The share of Hf replaced by Ti that gives HfO2 (P4_2/nmc) a chosen band gap

At which share of Hf replaced by Ti does the band gap of HfO2 (P4_2/nmc) reach 3.985 eV? A deviation of 0.040 eV is allowed. The runs use HSE06 in VASP. The crystal structures were relaxed beforehand with PBEsol. The settings at which a calculation may be performed are restricted to 0, 25, 50, 75 and 100 %.

Start at 50 %. The result is 4.922 eV. Too high so far. One point cannot show the trend. The next run is at 25 %, and it gives 5.098 eV. The value moved away from the target. The direction must change. A run at 75 % gives 4.077 eV. The result came closer to the target. The next run moves further, to 100 %. It yields 3.979 eV. The target is met within the tolerance. That ends the search after four runs. Between the runs, the value 3.985 eV is reached at roughly 98.5 %. This comes from interpolation.

The next table gathers the runs. Each row is one run, in the order it was made.

| share replaced (%) | band gap (eV) |
|---|---|
| 50 | 4.922 |
| 25 | 5.098 |
| 75 | 4.077 |
| 100 | 3.979 |